The aim is to find, among 12 crystals of three elements, a crystal with a Young's modulus of 67.0 GPa within 10.0 GPa. Candidates are calculated one after another with GFN1-xTB in tblite 0.8.0. The mean nearest-neighbour distance of each candidate is known from earlier calculations and is listed below.

```
candidate  structure  mean nearest-neighbour distance (Å)
Si5Ge3Sn2         Cm                               2.4543
InB3N4         P-43m                               1.7201
SiGe2Sn3        Imm2                               2.5893
Si4SnC3         P3m1                               1.9628
Al4InP5          R3m                               2.4141
Cu5AuCl6          R3                               2.3995
Ti3CN2          C2/m                               2.0806
Si5SnN8         R-3m                               1.8479
Cu6Br5Cl        P31m                               2.4546
Zr2AuSe4      spinel                               2.6190
Zr2Se3S         P2_1                               2.6395
AlGa5As6          Pm                               2.4723
```

Earlier results for crystals of three elements show that those with a larger mean nearest-neighbour distance mostly have a lower Young's modulus. This guides the choice of candidates.

The first candidate is Si5SnN8, and its Young's modulus comes out as 416.0 GPa.

Since the value is too high, we turn to Zr2Se3S, with a larger mean nearest-neighbour distance of 2.6395 Å. The result is 68.8 GPa.

That matches the target of 67.0 GPa, so this is the crystal that was sought.